# Search among crystals that contain palladium for a crystal with the wanted maximum atomic spin moment

Among 9 crystals that contain palladium, we look for one whose maximum atomic spin moment equals 1.94 μB, within 0.10 μB, calculating one candidate after another with revPBE in FLEUR. All calculations use structures relaxed beforehand with PBEsol. Earlier calculations provide the following values of the density of states near the Fermi level for the candidates.

| candidate | DOS within 0.2 eV of the Fermi level (states/eV per atom) |
|---|---|
| MnFeCoPd (Pmmm) | 1.54 |
| Ni3Pd (Cmmm) | 1.57 |
| FeCoAuPd (Pmmm) | 0.82 |
| CoPd (WC type) | 0.99 |
| MnCoPdPt (Pmmm) | 1.09 |
| NiPd (WC type) | 1.93 |
| FeCoPdIr (Pmmm) | 1.08 |
| MnFeNi3Pd3 (Pmm2) | 0.69 |
| Co2AgPd (P2/m) | 1.12 |

Earlier results for crystals that contain palladium show that those with a higher density of states near the Fermi level mostly have a smaller maximum atomic spin moment. This guides the choice of the next candidate.

For the first candidate, MnFeNi3Pd3, the calculation yields a maximum atomic spin moment of 3.63 μB. Since the value is too high, the next choice is Co2AgPd, with a higher density of states near the Fermi level of 1.12 states/eV per atom. The calculation returns 1.88 μB. This meets the target of 1.94 μB, and the search stops after two runs.